**The formation energy of crystals that contain zirconium and the choice of a crystal**

Among 12 crystals that contain zirconium, we look for one whose formation energy is -2.893 eV/atom, to within 0.100 eV/atom. Each candidate is calculated in turn with MACE-MPA-0, using MACE 0.3.16.

For each candidate, the mean nearest-neighbour distance is already known from previous calculations, and the table below gathers them.

```
candidate,structure,mean nearest-neighbour distance (Å)
CaZr2PbO6,I-42m,2.2085
ZrSiO4,P2_1/c,1.8401
LiZr2AsO6,P4/mmm,2.2232
ZrHf2NbO8,Amm2,2.0483
Sc2Zr2GaIn,P-6m2,2.9139
Zr2HfNbO8,R-3m,2.1900
Zr2HfN3,C2/m,2.2625
KScZr2O6,P4/mmm,2.2132
ZrCrRu2,P4/mmm,2.6869
Zr4Al3Ga,Pmmm,2.9806
ZrHfSiN4,I2_12_12_1,1.8416
ZrHfSiSnS8,Pmmm,2.4542
```

Earlier results for crystals that contain zirconium show that those with a larger mean nearest-neighbour distance mostly have a higher formation energy. This guides the choice of the next candidate.

We begin with LiZr2AsO6 and obtain -2.170 eV/atom.

To bring the value down, we move to a smaller mean nearest-neighbour distance and take ZrHf2NbO8, at 2.0483 Å. The calculation gives -3.342 eV/atom.

By a linear estimate the target should lie at a mean nearest-neighbour distance of about 2.1153 Å. No remaining candidate is closer than Zr2HfNbO8, at 2.1900 Å, and its result is -3.259 eV/atom.

The result lies below the target. We therefore turn to a crystal with a larger mean nearest-neighbour distance, namely KScZr2O6 (2.2132 Å), and obtain -2.940 eV/atom.

Since the result is within the tolerance, the search has found its crystal.